We sought the pressure at which the effective hole mass of MgSn3O4 (P4mm) reaches 1.119 mₑ, within 0.009 mₑ, using rev-vdW-DF2 calculations in VASP 6.6.1. Calculations are available only at 0, 0.5, 1 and 2 GPa.

The starting point was 0 GPa, which gave 0.937 mₑ. At the end of the range, the first run fell short of the target. This leaves only settings on one side as candidates. We therefore turn to 1 GPa. It gives 1.003 mₑ.

The last run approached the target but did not reach it. The next run, further along at 2 GPa, yielded 1.123 mₑ. This lies within the tolerance of the target value. No further runs are needed. Interpolating between the runs, exactly 1.119 mₑ would be reached at about 1.967 GPa.